The aim of this numerical experiment is to find the shear strain between [001] and [100] at which the band gap of Zr2HfSnO8 (Amm2) reaches 2.963 eV, within 0.006 eV, using PBE calculations in CP2K. All calculations start from crystal structures that had been relaxed beforehand with PBEsol. Within the present set of calculations, the setting can take only the values 0, +2.25, +4.5 and +6.75 %, and values in between are not accessible.

The search opens with a run at 0 %, which gives 2.930 eV. The extreme setting used in the first run produced a value that was too low, which leaves only one side of the range open. The run with +4.5 % follows and gives 3.007 eV. Drawing a straight line through the two most recent results, we estimate that the target is reached near +1.9 %. We therefore run at +2.25 %, the closest available setting, and obtain 2.967 eV. The result therefore agrees with the target of 2.963 eV within the tolerance, and no further runs are needed.